We search 13 crystals that contain molybdenum for one with an electronic permittivity of 4.8 within 0.1, calculating the electronic permittivity with PBEsol in VASP for one candidate at a time. Earlier calculations report the band gap of all candidates, and the table below summarises these values.

| candidate | structure | band gap (eV) |
|---|---|---|
| Li2MoGeO6 | R-3 | 2.38 |
| CsLiMoS4 | F-43m | 1.54 |
| CaHfMoO6 | P312 | 2.66 |
| CsAlMo2O8 | P-3m1 | 3.95 |
| BeMoO4 | F-43m | 4.01 |
| BaMo2PbO8 | I-4 | 3.12 |
| MgMoN2 | P6_3/mmc | 0.73 |
| Cd2MoSiO7 | Cm | 2.28 |
| Sr2CaMoO6 | I4/m | 2.31 |
| K3Mo2BrO7 | P6_3/mmc | 3.12 |
| La2MoO6 | P-31m | 1.74 |
| ZrWMoO8 | Cm | 2.78 |
| Rb2MoO4 | spinel | 4.55 |

In earlier results for crystals that contain molybdenum, the electronic permittivity is mostly lower where the band gap is larger. This guides which candidate we examine next. Starting with BaMo2PbO8, we find an electronic permittivity of 4.5. To bring the value up, we select ZrWMoO8, whose band gap of 2.78 eV is smaller, and obtain 4.1. The calculation for ZrWMoO8 runs against the rule of thumb and moves away from the target, so factors besides band gap play a role. We continue. Since the result is too low, the next candidate has a smaller band gap. For Li2MoGeO6 (2.38 eV), we obtain 6.2. The straight line through the last two results meets the target at a band gap of about 2.65 eV, so CaHfMoO6, with 2.66 eV, comes next. It gives 4.8. CaHfMoO6 meets the target with 4.8, after four runs.